## Search over biaxial strain in the (0001) plane for a set density of GaN (wurtzite)

Aim: find the biaxial strain in the (0001) plane at which GaN (wurtzite) has a density of 5.712 g/cm³ (tolerance 0.010 g/cm³). Method: PBE, run in SIESTA 5.4.2. The available settings are -1.5, -0.75, 0, +0.75 and +1.5 %. No runs are possible between or beyond them.

Run 1, at +0.75 %, gives 5.781 g/cm³.

The result is too high, and stretching a crystal usually lowers its density. Moved to +1.5 % accordingly, which gives 5.715 g/cm³.

This is close enough to 5.712 g/cm³, so the search ends here, after two runs.